The aim is to find the biaxial strain in the (10-10) plane that brings the maximum atomic spin moment of MnGaRu2 (Heusler) to 3.77 μB, within 0.01 μB. We answer this with HSE06 in the unnamed code. The available settings are limited to -1.5, -0.75, 0, +0.75 and +1.5 %.

The first run, at -0.75 %, gives 3.66 μB.

The value falls short of the target. To find the direction, we run a second calculation at +0.75 %, which gives 3.73 μB.

A linear estimate from the last two runs places the target near +1.61 %. We run the closest available setting, +1.5 %, and obtain 3.77 μB.

This satisfies the tolerance, and the search concludes.